We are looking for a crystal with a mean nearest-neighbour distance of 2.42 Å, within 0.03 Å, among 12 crystals that contain cadmium. The mean nearest-neighbour distance of each candidate is calculated with SevenNet-0 in SevenNet, one by one. The mean atomic mass of every candidate is already known:

```
candidate	structure	mean atomic mass (u)
Zn2Cd2SeS3	R3m	66.34
MgZn5Cd2Se8	P3m1	75.49
CdZnS2	P-4m2	60.48
ZnCdCu2F8	Cmme	38.07
CdPb5Se6	C2/m	135.19
Mg2ZnCdTe4	P3m1	92.10
Mg3Zn2CdTe6	Pm	90.14
AlGaCdS4	I-4	48.19
Sc2Cd3O6	R3m	47.56
AlGaIn2Cd2O8	C2/m	48.51
LiMg2Cd3O8	R3m	37.20
MgCdSe2	P3m1	73.66
```

Previous results give us a rule of thumb for crystals that contain cadmium. When their mean atomic mass is higher, their mean nearest-neighbour distance is mostly larger too, and this guides the choice. Our first calculation, for AlGaCdS4, gives 2.32 Å. The result is below the target, so we turn to a crystal with a higher mean atomic mass, namely CdZnS2 (60.48 u), which gives 2.43 Å. That matches the target of 2.42 Å, so this crystal is the one the search was after.